The biaxial strain in the (001) plane at which NbFeO4 (P2/c) reaches a target volume per atom

At which biaxial strain in the (001) plane does the volume per atom of NbFeO4 (P2/c) come to 10.56 Å³, within 0.02 Å³? We determine this with PBEsol in VASP 6.6.1. Only the settings -2, -1, 0, +1 and +2 % are open to calculation.

The first run, at 0 %, gives 10.80 Å³. The current result is too high. It is known that stretching a crystal usually gives it more volume. The search accordingly steps to -1 %, where the value becomes 10.68 Å³. A linear estimate from the last two runs places the target near -2.0 %. We run at -2 %, the closest setting available, and obtain 10.57 Å³. This is close enough to the target of 10.56 Å³, which ends the search after three runs.